Which of 9 crystals of three elements comes to an elastic constant C11 of 235.2 GPa, within 9.0 GPa, is found by calculating the candidates one after another with PBEsol in VASP.

Earlier calculations already provide the mean nearest-neighbour distance of each candidate, as listed below.

| candidate | structure | mean nearest-neighbour distance (Å) |
|---|---|---|
| Ca3MgO4 | P4/mmm | 2.233 |
| AlInO3 | R-3 | 1.939 |
| Al6TeO12 | R-3 | 1.878 |
| Mg5ZnSe6 | P4/mmm | 2.685 |
| Co2BrN | P-4m2 | 1.959 |
| SrFe2As2 | I4/mmm | 2.476 |
| RbCdF3 | cubic perovskite | 2.394 |
| Cs2TeBr6 | Fm-3m | 2.960 |
| ZrTiAg | P4/nmm | 2.827 |

Among crystals of three elements, a larger mean nearest-neighbour distance has mostly gone together with a lower elastic constant C11 in earlier results, and the search makes use of this.

We start with AlInO3. Its elastic constant C11 is 352.4 GPa.

To bring the value down toward the target, we take RbCdF3, with a larger mean nearest-neighbour distance of 2.394 Å. Its result is 124.4 GPa.

A linear estimate from the two latest results suggests a mean nearest-neighbour distance of roughly 2.173 Å. Among those not yet tried, Ca3MgO4 is nearest, with 2.233 Å. Its result is 229.9 GPa.

The value now falls within the accepted range around the target, so this is the crystal the search was after.